### Search among crystals that contain magnesium for a given density

The search covers 10 crystals that contain magnesium and looks for a density of 4.369 g/cm³ within 0.080 g/cm³. Each candidate is calculated in turn with LDA in GPAW.

Known mean atomic mass for all candidates:

```json
[
  {"candidate": "Ca2MgCd3Sb4 (Cm)", "mean atomic mass (u)": 93},
  {"candidate": "Mg3Zn2Cd3Se8 (Pm)", "mean atomic mass (u)": 73},
  {"candidate": "MgZnO2 (Pmc2_1)", "mean atomic mass (u)": 30},
  {"candidate": "MgHgS2 (P-4m2)", "mean atomic mass (u)": 72},
  {"candidate": "Mg2Cu2SnSb (P-4m2)", "mean atomic mass (u)": 69},
  {"candidate": "Mg4ZnHgO6 (P-3m1)", "mean atomic mass (u)": 38},
  {"candidate": "Mg3PbS4 (Pm-3m)", "mean atomic mass (u)": 51},
  {"candidate": "MgO (wurtzite)", "mean atomic mass (u)": 20},
  {"candidate": "MgSc2ZnAl2O8 (Imm2)", "mean atomic mass (u)": 26},
  {"candidate": "Mg2TiSnO6 (Pmm2)", "mean atomic mass (u)": 31}
]
```

Earlier results for crystals that contain magnesium indicate that those with a higher mean atomic mass mostly have a higher density, and the search uses this.

1. Ca2MgCd3Sb4 comes first and gives 5.797 g/cm³.
2. Too high. A candidate with a lower mean atomic mass is next, Mg3PbS4 (51 u), which gives 4.369 g/cm³.

The crystal therefore meets the target 4.369 g/cm³, which completes the search.